To identify which of 8 crystals of space group Cmcm that contain oxygen reaches a band gap of 4.261 eV, within 0.200 eV, the candidates are calculated in turn with HSE06 in VASP 6.6.1. The crystal structures had been relaxed beforehand with PBE. The table below gives the mean atomic mass, which is known beforehand for each candidate.

```
candidate  mean atomic mass (u)
FeSO4                     25.32
MgSeO4                    27.88
NaHO                      13.33
TaAsO4                    53.31
LiH2ClO                   12.08
MgSO4                     20.06
VCrO4                     27.82
VAsO4                     31.64
```

Among crystals of space group Cmcm that contain oxygen, a smaller band gap is mostly seen where the mean atomic mass is higher, according to earlier results. This guides the selection.

The first candidate is TaAsO4, for which a band gap of 2.908 eV is obtained. This is too low, so a crystal with a lower mean atomic mass is taken next: VAsO4, with 31.64 u. It gives 2.969 eV. As the value is too low, MgSO4 is calculated next, its mean atomic mass being lower at 20.06 u. The result is 7.469 eV. From a linear estimate through the last two results, the target corresponds to a mean atomic mass of about 28.32 u. The closest remaining candidate is MgSeO4, with 27.88 u, which yields 4.875 eV. The search was stopped after four runs. A mean atomic mass between 27.88 u and 31.64 u is indicated for the wanted crystal, but none of the remaining candidates lies in that interval. The nearest value, 4.875 eV, was found for MgSeO4.